The band gap of Mo4Se7S (P3m1) as a function of the biaxial strain in the (0001) plane

This section asks which biaxial strain in the (0001) plane gives Mo4Se7S (P3m1) a band gap of 1.13 eV, within 0.01 eV. Each run is an HSE06@PBE calculation in GPAW. All calculations start from structures that had already been relaxed with PBE+D3(BJ). We can run calculations at -3.6, -2.4, -1.2 and 0 %, and at no other settings.

We start at 0 %, which gives 1.03 eV. Next came -1.2 %, which gave 1.07 eV. It was chosen because the first run, made at the outermost setting, had produced a value that was too low, leaving only the settings on one side. We are heading in the right direction but are not there yet. A run at -3.6 %, further along, gives 1.14 eV. The result falls within the tolerance, which completes the search in three runs.